## Finding a crystal with a given density among crystals that contain chlorine

Task: find which of 16 crystals that contain chlorine had a density of 2.71 g/cm³, within 0.10 g/cm³. The density was calculated with PET-OMAD-S in UPET 0.3.1, one candidate at a time. Known beforehand, the mean atomic mass of each candidate is listed below.

| candidate | structure | mean atomic mass (u) |
|---|---|---|
| In5Cl9 | R-3c | 64 |
| BaSrCl4 | P4/mmm | 61 |
| Cd4P6ICl | C2 | 66 |
| NaAg3Cl4 | Pm-3m | 61 |
| Cs2AlInCl6 | Fm-3m | 62 |
| K5Br2Cl3 | R-3m | 46 |
| KCl | CsCl type | 37 |
| CaClF | P4/nmm | 32 |
| Cu2NCl | C2 | 44 |
| InCl | Cmcm | 75 |
| Ca4CCl4 | I4/mmm | 35 |
| Cs2YAgCl6 | Fm-3m | 68 |
| Cs2TeCl6 | Fm-3m | 67 |
| Ba3In2Cl2O5 | I4/mmm | 66 |
| BaHCl | P6_3/mmc | 58 |
| Ca6SbPCl6 | P4/mmm | 43 |

Among crystals that contain chlorine, a higher mean atomic mass had mostly gone with a higher density in earlier results. The search was steered by this.

Started with KCl, which gave 2.37 g/cm³. Below target, so the search went to Ca6SbPCl6, whose mean atomic mass of 43 u is higher. Result: 2.64 g/cm³. Its result lay within the tolerance, so this was the crystal looked for. The search ended after two runs.